Finding the biaxial strain in the (001) plane at which ZrTi3Si3Ge (Pm) reaches a target in-plane stress

Question: at which biaxial strain in the (001) plane does the in-plane stress of ZrTi3Si3Ge (Pm) reach -3.313 GPa, within 0.500 GPa? Calculations with PBEsol in VASP answer it. Runs are possible only at -1.6, -0.8, +0.8 and +1.6 %.

The first try uses -1.6 % and yields -4.505 GPa. The current result is too low. It is known that more stretching needs more tensile stress. This points to -0.8 %, which gives -2.219 GPa. The target, -3.313 GPa, falls between two neighbouring settings, -1.6 % and -0.8 %. Neither result lies within the tolerance, so no setting fits. -0.8 % comes nearest with -2.219 GPa. By linear interpolation, the target corresponds to about -1.18 %.